# Searching films with (110) faces that contain oxygen for a target ionisation energy

Which of 9 films with (110) faces that contain oxygen has an ionisation energy of 7.81 eV, within 0.10 eV? We answer this by calculating one candidate at a time with LDA in VASP 6.6.1.

Previous calculations provide the band gap of all candidates, and we summarise them in the table that follows.

```
candidate      crystal structure                    film  band gap (eV)
SrO(110)               rock salt                   3.6 Å           1.91
MgZnO2(110)               P4/mmm                   6.3 Å           1.26
GaPO4(110)                C222_1                   4.8 Å           4.37
NbBO4(110)              I4_1/amd                   4.4 Å           2.47
Sc2Si2O7(110)               C2/m                   5.0 Å           3.66
TiO2(110)               P4_2/mnm                   6.4 Å           2.35
MgO(110)                       –  8 Å, Mg at the surface           2.84
Ta2O5(110)                  Cmmm                   3.7 Å           2.81
HfO2(110)                 rutile                   6.8 Å           3.90
```

Earlier results for films with (110) faces that contain oxygen show that those with a larger band gap mostly have a higher ionisation energy. This guides the choice of the next candidate.

Run 1: GaPO4(110), which gives 8.62 eV.

The result is above the target. We therefore choose a candidate with a smaller band gap, namely Sc2Si2O7(110) (3.66 eV), and obtain 7.29 eV.

From a linear estimate through the two most recent results, the target should lie at a band gap of about 3.94 eV. The next candidate is HfO2(110), with 3.90 eV, and it gives 7.83 eV.

Hence this crystal is the one we set out to find, and the search ends.